The task is to find, among 10 crystals of four elements, a crystal whose degree of spin polarisation near the Fermi level is 22.2 %, within 2.0 %. Each candidate is calculated in turn with r2SCAN+rVV10 as implemented in VASP. Relaxation of the crystal structures had been carried out earlier, with PBEsol.

As a guide, the known values of the mean atomic mass are listed below for each candidate.

\begin{tabular}{lrr}
\hline
candidate & structure & mean atomic mass (u) \\
\hline
La2CoCuSb4 & P-4m2 & 110.9 \\
HfTi2CrN4 & Cmmm & 47.8 \\
MnFe2Co5Pt2 & P4mm & 85.1 \\
SrNdV2O5 & P4/mmm & 46.0 \\
LuTiAl2O6 & P4/mmm & 37.3 \\
AlCoNiCu & P4mm & 52.0 \\
Sr2VBiO6 & P4/mmm & 53.1 \\
NdV2PbO5 & P4/mmm & 59.3 \\
SrCaCo2O5 & Pmmm & 36.2 \\
Ca2TiFeO6 & P4/mmm & 28.0 \\
\hline
\end{tabular}

Earlier results for crystals of four elements show a tendency for the degree of spin polarisation near the Fermi level to be lower when the mean atomic mass is higher. This is used to guide the selection.

For Ca2TiFeO6, the first candidate, the degree of spin polarisation near the Fermi level comes out as 70.1 %. With the result above the target, we continue with NdV2PbO5, whose mean atomic mass is higher at 59.3 u. It gives 81.4 %. Against the expected trend, NdV2PbO5 moves the result away from the target, which shows that the mean atomic mass is not all that counts. We continue the search. Since the result is too high, the next candidate should have a higher mean atomic mass. We choose La2CoCuSb4, with 110.9 u, and obtain 20.9 %. With this result, the crystal sought has been found, after three runs in total.